The aim was to find which of 10 crystals of space group R3m had a mean nearest-neighbour distance of 2.518 Å, within 0.020 Å. The mean nearest-neighbour distance was calculated for one candidate at a time with LDA in VASP 6.6.1. For all candidates, the mean atomic mass was known beforehand:

| candidate | mean atomic mass (u) |
|---|---|
| BaSrCuBrO2 | 66.7 |
| MgGeSb2 | 85.1 |
| BN | 12.4 |
| GePb5C4 | 115.7 |
| GaBSb2 | 81.0 |
| TaVSiC | 68.0 |
| MgPbS2 | 73.9 |
| Al2InBAs4 | 59.9 |
| MgSiSb2 | 74.0 |
| MgSnSb2 | 96.6 |

Earlier results for crystals of space group R3m showed that those with a higher mean atomic mass mostly had a larger mean nearest-neighbour distance. This trend guided the choice of candidates.

For TaVSiC, the first candidate, the result was 2.194 Å.

Too low. A higher mean atomic mass was sought, and MgSnSb2, at 96.6 u, gave 2.757 Å.

The last two results, joined by a straight line, pointed to a mean atomic mass of about 84.5 u. Among the remaining crystals, MgGeSb2 was closest at 85.1 u, giving 2.651 Å.

From the last two points, a straight line gave about 70.7 u for the mean atomic mass at the target. MgPbS2, with 73.9 u, was nearest among those left and gave 2.513 Å.

With this result inside the tolerance, the crystal was identified and no further candidates were examined. The search used four runs.